Screening crystals of space group Cm that contain oxygen by effective hole mass

Of 13 crystals of space group Cm that contain oxygen, we looked for one with an effective hole mass of 0.498 mₑ to within 0.070 mₑ, calculating the effective hole mass with PBE in CP2K for one candidate at a time. Before these calculations, the crystal structures were relaxed with PBEsol. The table below lists the band gap of each candidate from earlier calculations.

```
candidate   band gap (eV)
Hf2N2O               1.95
HfTiN2O              1.55
Sc3AlO6              3.72
Ca5CdO6              2.46
Ti2SnPb3O9           2.13
Y2HfTiO7             4.27
HfTi2Pb3O9           2.06
TaVO5                1.61
NbVMn2O7             0.48
MgZn6CdO8            0.85
ZrHfGe2O8            3.56
ZrSnPb2O6            2.45
ZrTiN2O              1.24
```

For crystals of space group Cm that contain oxygen, a larger band gap had mostly come with a larger effective hole mass in earlier results, so the search followed that trend.

First, Hf2N2O was calculated and gave 1.278 mₑ. The result was above the target, so MgZn6CdO8 came next, at a smaller band gap of 0.85 eV. It gave 0.488 mₑ. It met the target of 0.498 mₑ, so no further crystals were examined.